**Choice of the pressure for a prescribed lattice parameter c of Ti9Nb (P-6m2)**

Calculations with r2SCAN (VASP) are used to find the pressure that brings the lattice parameter c of Ti9Nb (P-6m2) to 23.0356 Å, within 0.0500 Å. Calculations are available only at the following settings: 0, 5, 10 and 20 GPa.

At 0 GPa, the initial calculation yields 23.4528 Å.

It is known that pressure usually shortens the lattice parameters. As the value so far is too high, the search moves to 5 GPa, which gives 23.1792 Å.

The target is not yet reached, though the direction is correct. At 10 GPa the result is 22.9410 Å.

Neither 5 GPa nor 10 GPa, two neighbouring settings whose results enclose the target of 23.0356 Å, comes within the tolerance. 10 GPa is closest, with 22.9410 Å. By linear interpolation, the target would be reached at about 8.0 GPa.